Target: a net spin moment per atom of 0.535 μB, within 0.030 μB, among 12 crystals of space group C2/m. Candidates are computed one by one using PBE in the unnamed plane-wave code.

The mean nearest-neighbour distance of each candidate is known from earlier calculations and listed below.

```
candidate  mean nearest-neighbour distance (Å)
RbKHo2S4                                 2.887
CuCrO2                                   1.894
Na2CoSnO4                                2.188
TiNbV2O8                                 1.962
Cr2NiTe4                                 2.691
Hf2TiNbO8                                2.034
NiPd                                     2.548
Ni12Pd2Pt                                2.493
HfVCr4C4                                 1.994
Cu2P2O7                                  1.612
Nb3Co8                                   2.536
KHf2TiO6                                 2.070
```

The choice is guided by earlier results for crystals of space group C2/m: where the mean nearest-neighbour distance is larger, the net spin moment per atom is mostly larger.

We start with HfVCr4C4, which gives 0.069 μB. Too low. Next is NiPd, with the larger mean nearest-neighbour distance of 2.548 Å, giving 0.536 μB. The result is within tolerance, so this is the crystal sought, and the search ends after two runs.